At which share of In replaced by Ga does InP (zinc blende) have a mean nearest-neighbour distance of 2.53 Å, to within 0.01 Å? We address this with LDA calculations in CP2K. Only the settings 0, 25, 50, 75 and 100 % were available for the runs.

The first run, at 100 %, gives 2.34 Å. Since the first setting lies at one end of the range, a result that is too low leaves only one side open. The search moves to 50 %. This run gives 2.40 Å.

The target has not yet been reached in this direction. We go on to 25 %. The result is 2.43 Å. The direction was right, but the step was too small. A run at 0 % goes further and yields 2.53 Å. The result is within the tolerance. No further runs are needed.